The question here is at which biaxial strain in the (0001) plane the band gap of ScInO3 (R3c) reaches 2.804 eV, within 0.009 eV. I answered it with optB88-vdW calculations in VASP 6.6.1. The structures used here come from an earlier relaxation with PBE, not with the method used for these values. I should say that runs are possible at -4.5, -3, -1.5 and 0 % and at nothing in between.

The first run was at 0 %, with a result of 2.713 eV. The first run was at one end of the available settings, and its result came out too low. That leaves only the settings on one side, so the next run used -1.5 %, which gives 2.799 eV. That meets the target within the tolerance, so there was no need to go further. In all, the search used two runs.